In this exercise we ask at which share of Zr replaced by Ti the density of ZrHfCN (P3m1) reaches 9.7 g/cm³, within 0.1 g/cm³. We answer it with PET-OMAD-S calculations in UPET. The available settings are limited to 0, 33.3, 66.7 and 100 %.

Our first try is at 66.7 %, and it comes out at 9.9 g/cm³.

We are above the target and need a second point to find the direction. At 100 %, the result is 9.7 g/cm³.

That is within the tolerance of the target, so no further runs are needed.